This search goes through 11 crystals that contain iodine to find one with a band gap of 4.03 eV, within 0.10 eV. Candidates are calculated one by one with WC, using GPAW. Before these calculations, the structures had been relaxed with r2SCAN, which is a different method. For every candidate, the mean atomic mass is already known. It is listed in the table below.

| candidate | structure | mean atomic mass (u) |
|---|---|---|
| Cs2TiI3Br3 | R3m | 103.79 |
| CsTlICl | P4mm | 124.91 |
| Cs2SnI3Br3 | R3m | 111.66 |
| Bi2Se2ICl | Pmn2_1 | 123.04 |
| Au4IN | I-4m2 | 154.80 |
| Sr2IBr2Cl | P3m1 | 82.90 |
| Rb2PtI6 | Fm-3m | 125.27 |
| BaHI | P4/nmm | 88.41 |
| CsSnI2Br | P4/mmm | 117.06 |
| Bi4Se4I3Cl | Pm | 130.66 |
| NaIO3 | P6_3 | 39.58 |

For crystals that contain iodine, earlier results give a useful rule: when the mean atomic mass is higher, the band gap is mostly smaller. The choice below follows this rule.

1. We start with CsSnI2Br, which gives 0.28 eV.
2. The result is below the target. The next choice is a crystal with a lower mean atomic mass: NaIO3, at 39.58 u. It gives 3.96 eV.

This crystal meets the target of 4.03 eV within the tolerance. The search ends here, after two runs.